# Si2Sn3Pb3 (Pmm2): setting volume per atom by pressure

Goal: find the pressure at which the volume per atom of Si2Sn3Pb3 (Pmm2) reaches 33.966 Å³, within 0.080 Å³. Calculations with PET-OMat-S in UPET 0.3.1. The grid of settings is fixed at 0, 0.5, 1 and 2 GPa, so every run has to use one of these.

First run at 1 GPa gives 33.539 Å³. As pressure lowers the volume per atom, a value that is too low calls for a step toward 0.5 GPa. That run gives 33.957 Å³. That meets the target of 33.966 Å³ within tolerance. Search closed after two runs.